Search among crystals that contain selenium for a target bulk modulus

This section records a search among 9 crystals that contain selenium for one with a bulk modulus of 48 GPa, within 1 GPa. Each candidate was calculated in turn with Stillinger-Weber in LAMMPS 22 Jul 2025. Earlier calculations give the mean nearest-neighbour distance of all candidates, as listed below.

| candidate | mean nearest-neighbour distance (Å) |
|---|---|
| Zn2Hg2Te2SeS (Pmm2) | 2.5172 |
| Zn5Te3Se2 (Cm) | 2.5182 |
| Hg5TeSeS3 (Imm2) | 2.5854 |
| Cd6TeSe3S2 (Pm) | 2.5826 |
| Zn3Cd2HgSe6 (P3m1) | 2.5069 |
| Zn6Cd2Se3S5 (P3m1) | 2.3903 |
| ZnCd3Se3S (R3m) | 2.4880 |
| Cd6Te3Se2S (P3m1) | 2.6453 |
| Zn4CdTeSe4 (R3m) | 2.4997 |

I relied on a trend seen in earlier results for crystals that contain selenium: where the mean nearest-neighbour distance is larger, the bulk modulus mostly falls. A first run for Zn3Cd2HgSe6 gives 60 GPa. Too high, so I looked for a larger mean nearest-neighbour distance and took Hg5TeSeS3 (2.5854 Å). The result is 57 GPa. Since the result is too high, the next candidate has a larger mean nearest-neighbour distance. I chose Cd6Te3Se2S (2.6453 Å), which gives 48 GPa. This crystal is the one I was looking for.